# Searching crystals that contain aluminium for a wanted band gap

Which of 9 crystals that contain aluminium has a band gap of 2.00 eV, within 0.20 eV? To answer this, we run HSE03 calculations in VASP, one candidate at a time. For the geometry, we rely on a prior relaxation with PBEsol. The table below lists the known mean atomic mass of each candidate.

```
candidate   structure  mean atomic mass (u)
AlGaIn2As4         Cm                    78
Y2ScAlO6        P-6m2                    35
AlInSbN          P3m1                    69
Al3Ga2InP6       P31m                    43
AlInSe2        Pmn2_1                    75
GaAl3N4         P-43m                    26
Cs2LiAlH6       Fm-3m                    31
Al4InP5           R3m                    38
ScAl3O6            R3                    22
```

Earlier results for crystals that contain aluminium show that those with a higher mean atomic mass mostly have a smaller band gap. I use this to guide the choice.

We start with AlGaIn2As4, whose band gap comes out at 0.78 eV.

Since the last value is too low, the next candidate is AlInSe2, with a lower mean atomic mass of 75 u. We obtain 1.48 eV.

To raise the result, we look for a crystal with a lower mean atomic mass. AlInSbN, at 69 u, gives 0.00 eV.

Instead of approaching the target, the result for AlInSbN moves away from it. So the mean atomic mass is only part of the picture, and we carry on. Because the result is too low, we move to a lower mean atomic mass and choose Al3Ga2InP6 (43 u). Its result is 2.12 eV.

That is close enough to 2.00 eV, and the search ends with this crystal.